Which of 9 crystals of the CsCl type has a Fermi velocity of 5.2 ×10⁵ m/s, within 0.3 ×10⁵ m/s? The Fermi velocity is calculated for one candidate at a time with PBEsol in ABINIT. The structures were not relaxed with the method used here. They were relaxed with PBE first.

The mean atomic mass of each candidate is listed below. These values are already known.

```
candidate,mean atomic mass (u)
HfCo,119
RuMo,99
InAg,111
AlCo,43
LuHg,188
TaNb,137
LuMg,100
InAu,156
MnFe,55
```

For crystals of the CsCl type, earlier results link mean atomic mass and Fermi velocity. A higher mean atomic mass usually comes with a higher Fermi velocity. The next candidate is chosen on this basis.

The search starts with RuMo, whose Fermi velocity is 3.2 ×10⁵ m/s.

The result is below the target, so a crystal with a higher mean atomic mass comes next. This is HfCo, with 119 u. Its result is 3.5 ×10⁵ m/s.

The value is too low. So the next pick is TaNb, whose mean atomic mass is higher, at 137 u. It gives 5.3 ×10⁵ m/s.

This crystal meets the target of 5.2 ×10⁵ m/s. The search stops here.